## Matching a target minimum direct gap within crystals of space group C2/m

I look for a minimum direct gap of 1.9 eV, within 0.2 eV, among 14 crystals of space group C2/m. Each candidate is calculated separately with HSE06@PBE in GPAW. All structures had been relaxed with PBE+D3(BJ) first.

The table gives the known mean atomic mass of every candidate.

| candidate | mean atomic mass (u) |
|---|---|
| LiBiI4 | 120.59 |
| ZnCdBr4 | 82.90 |
| ZnPS3 | 38.51 |
| Zr2Cd2P3Cl3 | 60.65 |
| MgCdCl4 | 46.42 |
| As2Te3 | 106.53 |
| Zr2HfS6 | 61.48 |
| Hf2Se3S | 104.33 |
| As2S3 | 49.20 |
| LiAsI4 | 98.24 |
| Nb2O5 | 37.97 |
| As2Se3 | 77.35 |
| Bi4Sb2Te9 | 148.52 |
| InAgCl4 | 60.75 |

My choice follows earlier results for crystals of space group C2/m, in which the minimum direct gap is mostly smaller where the mean atomic mass is higher.

I start with ZnPS3. Its minimum direct gap comes out at 3.5 eV. That is above the target. Next is As2Se3, with a higher mean atomic mass of 77.35 u. Result: 1.1 eV. Linear estimate: the target lies near a mean atomic mass of 64.40 u. The closest remaining candidate is Zr2HfS6 (61.48 u), which gives 1.9 eV. This crystal fits, which ends the search.